The question addressed was which of 9 crystals with the rock-salt structure would have a mean nearest-neighbour distance of 2.7188 Å with a tolerance of 0.0300 Å. Calculations with PBEsol+D3 in GPAW were performed on one candidate at a time.

For all candidates, the mean atomic mass was available beforehand. The values are listed below.

```
candidate	mean atomic mass (u)
MgO	20.15
MgS	28.18
GaAs	72.32
InN	64.41
AlP	28.98
InTe	121.21
MgSe	51.64
BaS	84.70
InP	72.90
```

In earlier results for crystals with the rock-salt structure, crystals whose mean atomic mass was higher mostly also had a larger mean nearest-neighbour distance. Candidates were chosen with this in mind. InTe was calculated first, and its mean nearest-neighbour distance was found to be 3.0534 Å. The value lay above the target, so the search moved to a lower mean atomic mass. For BaS, with 84.70 u, the calculation gave 3.1561 Å. The outcome for BaS did not follow the rule of thumb, showing that the mean atomic mass was only a partial guide, and the search continued. As the value exceeded the target, the next candidate was MgSe, whose mean atomic mass was lower at 51.64 u. The result was 2.7064 Å. This result identified the crystal that had been sought, after three runs.